Sought here is a crystal among 11 crystals of two elements with a mean nearest-neighbour distance of 2.2066 Å, within 0.0500 Å. Values come from r2SCAN in VASP 6.6.1, one candidate at a time.

Each candidate's mean atomic mass is known in advance and listed below.

```
candidate	structure	mean atomic mass (u)
SrGa2	P6/mmm	75.69
LaIn	CsCl type	126.86
Hf5Te4	I4/m	155.87
GeO2	P6_3/mmc	34.88
Si3C	Cmcm	24.07
NiMo2	fluorite	83.53
CdF2	rutile	50.14
Ta7Ni6	R-3m	124.52
Cu3Ag	Pmmn	74.63
PtGe2	I4/mmm	113.45
V2O5	I4/mmm	25.98
```

Among crystals of two elements, earlier results show that a higher mean atomic mass mostly goes with a larger mean nearest-neighbour distance, and the choice follows this.

1. For PtGe2, the first candidate, the mean nearest-neighbour distance is 2.5606 Å.
2. Since the result exceeds the target, NiMo2 follows, with a lower mean atomic mass of 83.53 u, and yields 2.4769 Å.
3. That is too high, so a crystal with a lower mean atomic mass is next: CdF2, whose mean atomic mass is 50.14 u. It gives 2.2202 Å.

That matches the target of 2.2066 Å, so this is the crystal the search was looking for. Total: three runs.